The question for Ga8As7P (Cm) is which share of Ga replaced by Al gives a lattice parameter a of 13.3747 Å within 0.0020 Å. Runs with PBE in VASP 6.6.1 settle it. Runs are possible only at 0, 25, 62.5, 75 and 100 %, so the answer is limited to these settings.

A first run at 0 % yields 13.4036 Å.
Run one was made at the edge of the available settings. Its value was too high, which leaves settings on one side only. Setting 62.5 % comes next and gives 13.3850 Å.
A linear estimate from the last two runs puts the target near 97 %. We run at 100 %, the closest available setting, and obtain 13.3735 Å.
With this, the target is met and the search is complete.